We have 14 crystals that contain terbium and want the one whose degree of spin polarisation near the Fermi level is 83.78 %, within 2.00 %. Each candidate gets its own PBEsol calculation in VASP 6.6.1, one after another.

For every candidate the mean atomic mass is already known, and here it is:

<table>
<tr><th>candidate</th><th>structure</th><th>mean atomic mass (u)</th></tr>
<tr><td>LiTbIn</td><td>half-Heusler</td><td>93.6</td></tr>
<tr><td>LiTbSi</td><td>half-Heusler</td><td>64.7</td></tr>
<tr><td>TbInCu</td><td>P-62m</td><td>112.4</td></tr>
<tr><td>TbCoAgB2</td><td>I-4m2</td><td>69.5</td></tr>
<tr><td>LiTbSn</td><td>half-Heusler</td><td>94.9</td></tr>
<tr><td>TbGaAg2</td><td>Heusler</td><td>111.1</td></tr>
<tr><td>TbAs</td><td>rock salt</td><td>116.9</td></tr>
<tr><td>TbLuFe4</td><td>F-43m</td><td>92.9</td></tr>
<tr><td>TbLuMn4</td><td>F-43m</td><td>92.3</td></tr>
<tr><td>TbNi2B2C</td><td>I4/mmm</td><td>51.7</td></tr>
<tr><td>TbCdAs</td><td>P-6m2</td><td>115.4</td></tr>
<tr><td>TbSnAs</td><td>P-6m2</td><td>117.5</td></tr>
<tr><td>TbBi</td><td>rock salt</td><td>184.0</td></tr>
<tr><td>TbYNi4</td><td>F-43m</td><td>80.4</td></tr>
</table>

What guides the choice is a trend in earlier results for crystals that contain terbium: where the mean atomic mass is higher, the degree of spin polarisation near the Fermi level is mostly higher too. The first candidate is LiTbIn, with a degree of spin polarisation near the Fermi level of 74.72 %. Since that is too low, TbGaAg2, with a higher mean atomic mass of 111.1 u, is next. Result: 82.45 %. That settles it: this crystal is the one we were looking for.